Screening sheets that contain hafnium by work function

We want to find, among 9 sheets that contain hafnium, one with a work function of 4.99 eV give or take 0.02 eV. Each candidate is calculated in turn using the unnamed code with rVV10.

From earlier calculations, the mean nearest-neighbour distance of every candidate is already known:

```
candidate           form  mean nearest-neighbour distance (Å)
ZrHfV2Se8   single layer                                 2.59
Hf3TiTe8        3 layers                                 2.87
Hf3TaSe6S2      2 layers                                 2.62
ZrHfTe2Se2  single layer                                 2.78
HfSnTe2Se2      2 layers                                 2.82
HfTaNb2S8   single layer                                 2.50
HfTiSe4         2 layers                                 2.62
Hf2Te3S         3 layers                                 2.73
HfTi2Se6    single layer                                 2.61
```

The search draws on a trend seen in earlier results for sheets that contain hafnium: a larger mean nearest-neighbour distance mostly comes with a smaller work function.

1. To begin, we calculate HfTaNb2S8 and obtain 5.62 eV.
2. That is too high, so we move to a crystal with a larger mean nearest-neighbour distance: ZrHfTe2Se2, at 2.78 Å. It gives 5.07 eV.
3. From the last two results, a linear estimate gives a mean nearest-neighbour distance of about 2.82 Å. HfSnTe2Se2, at 2.82 Å, is the closest remaining candidate, and the calculation gives 5.58 eV.
4. This did not go as the rule of thumb suggested: HfSnTe2Se2 took us further from the target, so there is more to it than the mean nearest-neighbour distance. We need to come down, so we try Hf3TiTe8, whose mean nearest-neighbour distance of 2.87 Å is larger. The calculation gives 4.98 eV.

The result lies within the tolerance, which makes this crystal the answer.